The aim was to find the pressure at which the density of ZnGeN2 (P-6m2) reached 5.6 g/cm³, within 0.1 g/cm³. Calculations with PBE+D3(BJ) in Quantum ESPRESSO 7.5 were used to answer this. Only the settings 0, 4, 8 and 12 GPa were available for the runs.

At 0 GPa, the first run gave 5.3 g/cm³. The current value was too low, and pressure raises the density. Accordingly, 8 GPa was chosen as the next setting. Its run gave 5.8 g/cm³.

The last two runs, joined by a straight line, pointed to about 4.8 GPa. At 4 GPa, the closest available setting, the result was 5.6 g/cm³. This met the tolerance, and no further runs were needed. In total, three runs were made.

All runs were recorded in the following table in the sequence in which they were made.

| pressure (GPa) | density (g/cm³) |
|---|---|
| 0 | 5.3 |
| 8 | 5.8 |
| 4 | 5.6 |